Calculations with HSE06 in Quantum ESPRESSO, made for one candidate at a time, are to find which of 9 crystals that contain bromine has a band gap of 5.4 eV, within 0.2 eV. The crystal structures had been relaxed beforehand with PBEsol.

The search can draw on the mean atomic mass of each candidate, already known and given in the table below.

| candidate | mean atomic mass (u) |
|---|---|
| CsHgBr3 (P6_3/mmc) | 114.6 |
| CsHgBr3 (cubic perovskite) | 114.6 |
| AgBr (rock salt) | 93.9 |
| KBrO3 (P2_1/m) | 33.4 |
| K4BrCl3 (Pm-3m) | 42.8 |
| NaBr (rock salt) | 51.4 |
| CsRbSI3Br3 (R3m) | 96.8 |
| LiBr (rock salt) | 43.4 |
| CsBr (rock salt) | 106.4 |

The choice of candidates rests on earlier results for crystals that contain bromine: in these, a higher mean atomic mass usually comes with a smaller band gap.

The calculation for the first candidate, CsRbSI3Br3, yields 1.6 eV. To raise the value, a crystal with a lower mean atomic mass is needed. K4BrCl3, with 42.8 u, gives 6.2 eV. A straight line through the last two results puts the target at a mean atomic mass of about 52.2 u. Among the crystals left, NaBr comes nearest, with 51.4 u, and it gives 5.3 eV. This crystal meets the target, and the search ends after three runs.